Finding the biaxial strain in the (110) plane that gives MgCdCo4O8 (F-43m) a chosen density

The question is which biaxial strain in the (110) plane brings the density of MgCdCo4O8 (F-43m) to 5.876 g/cm³, within 0.009 g/cm³. Runs with PBE in VASP are used to find it. Each calculation must use one of the settings -1.5, -0.75, 0, +0.75 and +1.5 %. Settings outside this list are not available.

The first run, at -0.75 %, gives 5.830 g/cm³. The last result was too low. The correction follows from the fact that stretching a crystal usually lowers its density. The next run was made at -1.5 %. This gave 5.875 g/cm³. This result lies within the tolerance, so the search ends here.